Question: which of 12 crystals that contain oxygen has a longitudinal speed of sound of 7.628 km/s, within 0.100 km/s? Longitudinal speed of sound was calculated one candidate at a time with SevenNet-0 in SevenNet.

The table lists the volume per atom for each candidate, from previous calculations.

```
candidate           volume per atom (Å³)
Sc2TaNbO8 (P2)                      12.0
K2Al2SO3 (R-3m)                     20.1
GeO2 (rutile)                        9.7
SrZnSi2O6 (C2/c)                    12.1
Sr5CaGeSnO2 (Amm2)                  26.3
MgZn2Cd2O5 (Cm)                     14.1
ScTaO4 (P2_1/c)                     12.0
Ba2CeRuO6 (Fm-3m)                   15.4
TiNb2O6 (P-3m1)                     10.2
Si2Sb3AsO14 (P3)                    14.8
HfSnSO2 (P4/mmm)                    17.1
LaTiAl2O6 (P4/mmm)                  10.2
```

For crystals that contain oxygen, previous results show a trend: larger volume per atom, mostly lower longitudinal speed of sound. The choice of candidates follows it. The first run, for Si2Sb3AsO14, gives 4.469 km/s. Too low, so next a crystal with a smaller volume per atom: GeO2 (9.7 Å³), which gives 7.666 km/s. This crystal meets the target within the tolerance. Total: two runs.